At which share of Ge replaced by Si does the Debye temperature of SrGaGeH (P3m1) come to 332 K, within 3 K? This is determined with PET-OMAD-S in UPET. Calculations are available for 0, 33.3, 66.7 and 100 % only.

Starting at 100 %, a value of 376 K is obtained. Since the value at the extreme setting was already too high, the search is limited to the settings on one side. 33.3 % is tried next and gives 332 K. The target of 332 K is met within the tolerance, and the search is stopped.